Tuning the minimum direct gap of Ga3InO6 (R3) by biaxial strain in the (0001) plane

We search for the biaxial strain in the (0001) plane at which the minimum direct gap of Ga3InO6 (R3) reaches 2.36 eV within 0.02 eV, computing each run with PBE+D3(BJ) in CP2K. Before these calculations, we relax the crystal structures with PBEsol. The setup permits runs at -1.2, 0, +1.2 and +2.4 %. No intermediate or further settings enter the calculation.

Starting at 0 %, we find 2.27 eV.

We are below the target and do not yet know the direction, so we probe +2.4 %. The result is 1.96 eV.

Drawing a straight line through the last two results, we expect the target at about -0.7 %. The run at -1.2 %, the nearest setting, yields 2.36 eV.

This is close enough to the target of 2.36 eV, and the protocol ends after three runs.